**Finding a wanted mean nearest-neighbour distance among crystals that contain antimony**

My question here is which of 11 crystals that contain antimony reaches a mean nearest-neighbour distance of 2.532 Å, with a tolerance of 0.030 Å. I answered it by calculating candidates one after another with PET-MAD-S 1.6 in UPET. The candidates and their known mean atomic masses are as follows.

| candidate | structure | mean atomic mass (u) |
|---|---|---|
| BaPd2SbP | P4mm | 100.6 |
| Al5GaSb5As | Pmm2 | 74.0 |
| Al2B2SbN3 | Amm2 | 29.9 |
| Al2GaInSb4 | Amm2 | 90.7 |
| Al2Ga4SbP2N3 | Pm | 46.5 |
| LaAl2GaSb4 | Cm | 93.7 |
| B3SbAs2 | Imm2 | 50.7 |
| AlIn2SbP2 | Imm2 | 73.4 |
| Y4GaSb | R-3m | 91.2 |
| ScVSbP | P6_3mc | 62.2 |
| Cu3SbS4 | I-43m | 55.1 |

Earlier results for crystals that contain antimony show that those with a higher mean atomic mass mostly have a larger mean nearest-neighbour distance. I use this to guide the choice of the next candidate. The search starts with Al2B2SbN3. Its mean nearest-neighbour distance is 1.652 Å. Since the value falls short of the target, the next candidate should have a higher mean atomic mass. I chose Al2GaInSb4 (90.7 u) and obtained 2.686 Å. A linear estimate from the last two results places the target near a mean atomic mass of 81.6 u. The closest remaining candidate is Al5GaSb5As (74.0 u), which gives 2.606 Å. From the last two results, a linear estimate gives a mean atomic mass of about 58.6 u for the target. The candidate left with the closest mean atomic mass is Cu3SbS4 (55.1 u), and it gives 2.475 Å. A straight line through the last two results puts the target at a mean atomic mass of about 63.3 u. Of the remaining candidates, ScVSbP comes nearest, at 62.2 u, and it gives 2.523 Å. That matches the target of 2.532 Å, and the search among the crystals is complete.